## Choice of thickness of a film with (11-20) faces for a target ionisation energy in AlP (wurtzite)

At what thickness of a film with (11-20) faces does AlP (wurtzite) have an ionisation energy of 6.15 eV, to within 0.02 eV? I find out with calculations in CP2K, using LDA. The structures used here had been relaxed beforehand with PBE, not with the method of the calculations themselves. For this question I am restricted to runs at 3.9, 7.8, 11.7 and 15.5 Å.

I start at 11.7 Å and obtain 5.91 eV.

That is too low, and one run does not show which way to go, so I make a second run at 3.9 Å. It gives 6.15 eV. With this value inside the tolerance, the search is complete after two runs.